Sought among 10 crystals that contain platinum: a mean nearest-neighbour distance of 2.00 Å, within 0.01 Å. Candidates are calculated one at a time with PBE in VASP. Already known mean atomic mass per candidate:

```
candidate            mean atomic mass (u)
Pt2As (P4/nmm)                      155.0
PdPt5 (P-6m2)                       180.3
ZnHgPt2F12 (P-1)                     55.3
InPt6As (P4/mmm)                    170.0
Fe2CoPt (Pmmm)                       91.4
TiNbAl2Pt4 (P4/mmm)                 121.9
SrPdPt4 (P-6m2)                     162.4
PdPtPbSb (P3m1)                     157.6
HfPd2PtGe2 (P2/m)                   121.9
MnFeCoPt (Pmmm)                      91.2
```

Among crystals that contain platinum, those with a higher mean atomic mass have mostly had a larger mean nearest-neighbour distance in earlier results, which guides the search.

1. PdPt5 first. Its mean nearest-neighbour distance comes out as 2.76 Å.
2. Above the target, so a lower mean atomic mass is tried next. MnFeCoPt, at 91.2 u, gives 2.59 Å.
3. The value is above the target, so the next candidate has a lower mean atomic mass. This is ZnHgPt2F12 (55.3 u), which gives 2.00 Å.

This crystal is the one looked for, and the search ends here.